### Adjustment of biaxial strain in its plane to reach a set maximum zone-centre phonon frequency without LO shift for InBiPBr (single layer)

Calculations with PBEsol in GPAW were used to find at which biaxial strain in its plane the maximum zone-centre phonon frequency without LO shift of InBiPBr (single layer) came to 242.87 cm⁻¹, within 1.00 cm⁻¹. Calculations could be carried out only at 0, +1, +2 and +4 %.

The first run, at 0 %, gave 249.06 cm⁻¹.

The value from the first run was too high, and that run had already used a setting at the limit of the range. This left settings on one side only. The run with +1 % gave 247.58 cm⁻¹.

A linear estimate from the last two runs gave about +4.2 %, and the calculation was therefore made at +4 %, the nearest setting, yielding 240.71 cm⁻¹.

With the target between the values found at +1 % and +4 %, a run at +2 %, within that range, followed and gave 245.69 cm⁻¹.

+2 % and +4 % were neighbouring settings, and the target of 242.87 cm⁻¹ lay between their results, but neither result was within the tolerance. The closer one came from +4 %, with 240.71 cm⁻¹. A straight line between the two results reached 242.87 cm⁻¹ at about +3.1 %.